The question is at which pressure the volume per atom of Mg2Sn (antifluorite) reaches 25.190 Å³, within 0.200 Å³. Calculations with r2SCAN in VASP answer it. No runs can be made at settings other than 0, 1.5, 3, 4.5 and 6 GPa.

A first run at 4.5 GPa gives 23.629 Å³. The current value is too low. It is known that pressure lowers the volume per atom. The next setting is chosen on that basis. The run uses 3 GPa. It gives 24.214 Å³. A linear estimate from the last two runs gives about 0.5 GPa. The closest setting available is 0 GPa. The run there gives 25.635 Å³. A straight line through the last two runs reaches the target at about 0.9 GPa. The nearest available setting is 1.5 GPa. It gives 24.875 Å³. The settings 0 GPa and 1.5 GPa are neighbours in the range. The target of 25.190 Å³ lies between their results. Neither result is within the tolerance. The closer one is 1.5 GPa, with 24.875 Å³. A straight line between the two results reaches the target at about 0.9 GPa.